The question for ZnCu2GeSe4 (I-42m) is this: at which biaxial strain in the (001) plane does its volume per atom come to 20.874 Å³, within 0.030 Å³? Calculations with LDA in GPAW will tell us. The calculations, however, can be carried out only at -2, -1, 0, +1 and +2 %, so any answer has to come from among these settings.

The first run, at -2 %, gives 20.427 Å³. We know that stretching a crystal usually gives it more volume. With the current value too low, this points us toward 0 %, and the run there gives 20.749 Å³.

If we draw a straight line through the last two results, it meets the target at roughly +0.8 %. We therefore run at +1 %, the closest setting available, and obtain 20.895 Å³. That falls within the tolerance, so no further runs are needed, and the search is complete after three runs.